Tuning the density of Nb3Sn (Cu3Au type) through the pressure

To find the pressure that gives Nb3Sn (Cu3Au type) a density of 8.884 g/cm³ (within 0.020 g/cm³), I ran UPET 0.3.1 with PET-MAD-S 1.6 at several settings. Keep in mind that the settings are limited to 0, 1.5, 3 and 6 GPa.

At 0 GPa, the result was 8.791 g/cm³.

So far the value is too low. Since pressure raises the density, the next setting should be 1.5 GPa. It gives 8.881 g/cm³.

This lies within the tolerance of the target. The search took two runs.